# Mean nearest-neighbour distance across crystals of four elements: progress toward a match

Which of 10 crystals of four elements has a mean nearest-neighbour distance of 2.5936 Å, within 0.0200 Å? To answer this, we calculated the mean nearest-neighbour distance of the candidates one at a time, with optB88-vdW in SIESTA.

The mean atomic mass of every candidate is already known and is listed in the table below.

```
candidate   structure  mean atomic mass (u)
AlGaInN3         C2/m                    42
NiCu3Se2S2       Cmm2                    59
HfTl2As2S6        P-3                    84
Ga3InB2N6        P3m1                    36
CdHgSeS           R3m                   106
AlIn2Cu3O6       C2/m                    45
SrAl2SnO6         R32                    36
Ti2SnPb3O9     P4/mmm                    65
YAlGaN3          C2/m                    38
Tl2SnAs2S6        P-3                    79
```

Earlier results for crystals of four elements show that those with a higher mean atomic mass mostly also have a larger mean nearest-neighbour distance, and this was used to guide the choice of candidates.

We began with AlGaInN3 and obtained a mean nearest-neighbour distance of 2.1384 Å.

With the value below the target, we moved to HfTl2As2S6, whose mean atomic mass of 84 u is higher, and found 2.5255 Å.

This is too low, so we turned next to a crystal with a higher mean atomic mass, namely CdHgSeS, whose mean atomic mass is 106 u. It gave 2.6027 Å.

The search therefore stopped with this crystal as the one being looked for.